### The volume per atom of W2Se3S (Cm) as a function of biaxial strain in the (001) plane

My aim in this section is to find the biaxial strain in the (001) plane at which W2Se3S (Cm) attains a volume per atom of 20.447 Å³, to within 0.030 Å³. The calculations were done with r2SCAN+D3(BJ), using VASP 6.6.1. Calculations are available only at the following settings: 0, +0.8, +1.6 and +2.4 %.

A first calculation at 0 % yields 19.999 Å³. The search has so far produced a value that is too low. As stretching a crystal usually gives it more volume, the setting to try next is +1.6 %. Its result is 20.459 Å³. That is close enough to 20.447 Å³, and the search is complete. An interpolation between the runs puts the setting for exactly 20.447 Å³ at roughly +1.558 %.